Among 12 films that contain lanthanum, the one with a density of states near the Fermi level of 0.392 states/eV per atom is to be found, to within 0.020 states/eV per atom. The candidates are calculated one at a time in VASP with r2SCAN. Earlier calculations have provided the mean nearest-neighbour distance of all candidates. They are collected in the following table.

```
candidate      crystal structure    film  mean nearest-neighbour distance (Å)
LaInPt(10-10)              P-62m  13.2 Å                               2.9001
LaC2(001)                 I4/mmm   9.8 Å                               1.7090
LaAu2(10-11)              P6/mmm   5.4 Å                               2.8456
LaNi2As2(101)             I4/mmm  11.4 Å                               2.4564
LaNi2Ge2(100)             I4/mmm   8.3 Å                               2.4527
LaAu(010)                   Cmcm  11.4 Å                               3.1341
LaPd2Ge2(100)             I4/mmm   4.3 Å                               2.5591
La2Sb(100)                I4/mmm   6.9 Å                               3.2983
LaSi(001)                   Pnma   6.0 Å                               2.7114
LaInO(100)                P4/nmm  10.1 Å                               2.5164
La2InNi2(100)             P4/mbm   7.5 Å                               2.5913
LaPd2Sb2(100)             P4/nmm   9.3 Å                               2.7318
```

For films that contain lanthanum, the mean nearest-neighbour distance and the density of states near the Fermi level have mostly risen together in earlier results: a larger mean nearest-neighbour distance went with a higher density of states near the Fermi level. The next candidate is chosen on this basis.

First, LaSi(001) is calculated, and a value of 0.805 states/eV per atom is found.

The result lies above the target. For this reason LaNi2Ge2(100) is taken next, as its mean nearest-neighbour distance is smaller (2.4527 Å). A value of 0.583 states/eV per atom is obtained.

This result is too high, so a crystal with a smaller mean nearest-neighbour distance is chosen next: LaC2(001), whose mean nearest-neighbour distance is 1.7090 Å. It gives 0.405 states/eV per atom.

Since the result is close enough to the target, 0.392 states/eV per atom, this crystal is taken as the answer.